My aim was to find the strain along [001] under uniaxial stress for which the uniaxial stress of PtSi (Pnma) comes to -1.558 GPa with an accuracy of 0.300 GPa. I did this with PET-OMAD-S in UPET. My calculations are limited to the settings -1.6, -0.8, +0.8 and +1.6 %.

My first run, at -1.6 %, gave -3.212 GPa. The value so far was too low. Since more stretching needs more tensile stress, I moved to -0.8 %, which gave -1.564 GPa. Because this result is within the tolerance of the target, I did not need any further runs.